At which strain along [0001] under uniaxial stress does the density of Li2Mg4CoAu (R-3m) reach 4.43 g/cm³, within 0.01 g/cm³? I answer this with MACE-MPA-0 calculations in MACE. Runs are available at -2.4, -1.2, 0, +1.2 and +2.4 % and at no other settings.

Run one, at -1.2 %: 4.54 g/cm³. The value so far is too high. Since stretching a crystal usually lowers its density, I moved to 0 %, which gives 4.50 g/cm³. The linear estimate from the last two runs is about +2.1 %. I run the closest setting, +2.4 %, and get 4.43 g/cm³. That is within the tolerance, so the search ends here.